# Determination of the volume per atom that yields a prescribed pressure in TaC (rock salt)

For TaC (rock salt), the volume per atom giving a pressure of 36.8 GPa within 2.0 GPa is searched for, using revPBE as implemented in VASP 6.6.1. The settings considered here are restricted to 10.326, 10.546, 10.766, 11.045, 11.205, 11.308, 11.425 and 11.645 Å³.

Starting at 11.645 Å³, the calculation gives -8.3 GPa. It is known that a smaller volume means a higher pressure. With the current value too low, the calculation was therefore repeated at 11.205 Å³, which yielded 3.5 GPa. A linear estimate from the last two runs places the target near 9.96 Å³. The closest setting available is 10.326 Å³, and it yields 35.6 GPa. The search ends at 10.326 Å³, which gives 35.6 GPa and satisfies the target, after three runs.

The following table gathers every run reported here, in order of execution.

| volume per atom (Å³) | pressure (GPa) |
|---|---|
| 11.645 | -8.3 |
| 11.205 | 3.5 |
| 10.326 | 35.6 |